# A hunt through crystals that contain platinum for a target density of states near the Fermi level

Which of 11 crystals that contain platinum has a density of states near the Fermi level of 0.639 states/eV per atom, within 0.030 states/eV per atom? To find out, we calculate the density of states near the Fermi level with r2SCAN in VASP, one candidate at a time.

The mean nearest-neighbour distance of every candidate is known from previous calculations. Here they are:

```
candidate	mean nearest-neighbour distance (Å)
Pd3Pt (Cu3Au type)	2.7702
YPt3 (Cu3Au type)	2.8983
Zr3Pt (P6_3/mmc)	2.9225
Pd2Pt4Ge3 (Amm2)	2.5063
Hf4ZnPt (C2/m)	2.8646
Pt2Te2SeS (Pm)	2.5526
Al4Co2CuPt (P1)	2.4090
Pt2Si (P-62m)	2.4124
Pt6Si2Ge (Fmmm)	2.4842
GaPt (P2_13)	2.6025
Cu8Pt (I4/mmm)	2.5152
```

Past results for crystals that contain platinum point the way, since a larger mean nearest-neighbour distance in these crystals has mostly come with a higher density of states near the Fermi level.

1. We start with Zr3Pt, which comes out at 1.000 states/eV per atom.
2. That is too high, so the next pick has a smaller mean nearest-neighbour distance: Pd3Pt, at 2.7702 Å. It gives 1.842 states/eV per atom.
3. Contrary to the rule of thumb, Pd3Pt takes us further from the target. The mean nearest-neighbour distance is clearly not the whole story, but the search continues. Since we are above the target, we choose a crystal with a smaller mean nearest-neighbour distance. Al4Co2CuPt, at 2.4090 Å, gives 0.649 states/eV per atom.

With 0.649 states/eV per atom, Al4Co2CuPt is within range of 0.639 states/eV per atom, and the search ends after three runs.